### Screening crystals that contain niobium for a target formation energy

Among 16 crystals that contain niobium, one with a formation energy of -1.3353 eV/atom, within 0.1000 eV/atom, is sought. Calculations use r2SCAN+D3(BJ) in the unnamed plane-wave code, one candidate per run.

The candidates, with their known mean atomic mass:

| candidate | mean atomic mass (u) |
|---|---|
| TiNbSe (P4/nmm) | 73.25 |
| Nb2W2Se7S (P3m1) | 94.86 |
| LiNbO3 (R-3) | 29.57 |
| ZrHfNbVO8 (I-4) | 45.13 |
| NbBr2O (C2) | 67.18 |
| Nb2SeS3 (P3m1) | 60.16 |
| Nb2WMoSe4S4 (Pm) | 75.81 |
| SrCa3Nb2O9 (P-3m1) | 35.84 |
| NbS2 (P6_3/mmc) | 52.34 |
| NbSbS4 (I-4) | 57.15 |
| Nb2WMoS8 (Pmm2) | 60.17 |
| NbInS4 (I-4) | 55.99 |
| NbSnS4 (P2/m) | 56.64 |
| NbI2O (C2) | 90.68 |
| NbMoS4 (P-6m2) | 52.85 |
| Ba3SrNb2O9 (P-3m1) | 55.29 |

Earlier results for crystals that contain niobium mostly pair a higher mean atomic mass with a higher formation energy. The next candidate is chosen on that basis.

First run: NbInS4, giving -0.8448 eV/atom. The value is too high. ZrHfNbVO8, whose mean atomic mass is lower at 45.13 u, gives -3.2697 eV/atom. A straight-line estimate gives a mean atomic mass of about 53.79 u. Of the remaining candidates, NbMoS4 at 52.85 u is nearest. Result: -1.1547 eV/atom. A straight line through the last two results puts the target at a mean atomic mass of about 52.19 u. Closest among those left is NbS2 (52.34 u), which gives -1.2786 eV/atom. The result lies within the tolerance, so the search stops at this crystal.